# Matching a target density of states near the Fermi level among crystals that contain tantalum

This search looked for a crystal among 9 crystals that contain tantalum whose density of states near the Fermi level came to 0.24 states/eV per atom within 0.01 states/eV per atom, calculating each candidate in turn with PBE+SOC in GPAW. Structural relaxation had been carried out earlier with a different method, PBE. For all candidates, the mean atomic mass had been known in advance:

| candidate | mean atomic mass (u) |
|---|---|
| TaB (rock salt) | 95.9 |
| TaWSi4 (C2/m) | 79.5 |
| Ta3NbRu4 (I4/mmm) | 130.0 |
| TaNbMo3 (R3m) | 112.3 |
| HfTiTaN3 (P3m1) | 74.9 |
| TaWCN (Pmm2) | 97.7 |
| Ta2SiGe (Pmmm) | 115.7 |
| HfTaC2 (R-3m) | 95.9 |
| TaNi2 (I4/mmm) | 99.4 |

Among crystals that contain tantalum, a higher mean atomic mass had mostly gone with a higher density of states near the Fermi level in earlier results, and the candidates were chosen accordingly. The first candidate, HfTaC2, gave a density of states near the Fermi level of 0.29 states/eV per atom. Since the value was above the target, the search moved to a lower mean atomic mass with TaWSi4, at 79.5 u, which gave 0.24 states/eV per atom. This crystal was the one sought, and no further candidates were examined.